**Biaxial strain in the (001) plane needed for a given volume per atom in MgCdHF3 (Cmcm)**

Target for MgCdHF3 (Cmcm): volume per atom of 12.781 Å³, tolerance 0.009 Å³. The setting varied is biaxial strain in the (001) plane. Calculations use PBEsol in SIESTA 5.4.2. Only 0, +0.5, +1 and +1.5 % are open for calculation.

The starting run, at 0 %, yields 12.649 Å³.

As stretching a crystal usually gives it more volume, a value that is too low calls for a step toward +1 %. That run gives 12.777 Å³. This is within tolerance of the target, so the search ends.